The question addressed was at what share of Mg replaced by Zn the lattice parameter a of Mg3CoF8 (C2/m) would be 9.24 Å, with a tolerance of 0.01 Å. It was answered by a series of r2SCAN calculations in VASP 6.6.1. Only the settings 0, 33.3, 66.7 and 100 % were accessible to the calculations.

The initial setting was 33.3 %, for which 9.27 Å was obtained. The result exceeded the target. With only one run, the direction of change was not yet known, so a further run was made at 100 %, which gave 9.40 Å.

As the last step led away from the target, the next calculation was carried out at 0 %, yielding 9.24 Å. This value satisfied the tolerance set for the target, and the search finished after three runs in total.

The runs described above are listed below in the order in which they were made.

| share replaced (%) | a (Å) |
|---|---|
| 33.3 | 9.27 |
| 100 | 9.40 |
| 0 | 9.24 |